The question here is at which pressure the mean nearest-neighbour distance of CdSe (wurtzite) reaches 2.548 Å, within 0.003 Å. Calculations with bond-order in LAMMPS answer it. One thing to be aware of is that the setting cannot be varied freely. Runs are possible at 0, 2, 4 and 6 GPa and at no other values.

A first run at 4 GPa gives 2.566 Å. The current result is too high, and pressure usually brings the atoms closer together. Putting those two together, the next setting to try was 6 GPa. It gave 2.547 Å. This result is within the tolerance, which ends the search. Exactly 2.548 Å would lie at about 5.89 GPa, judging by interpolation between the runs.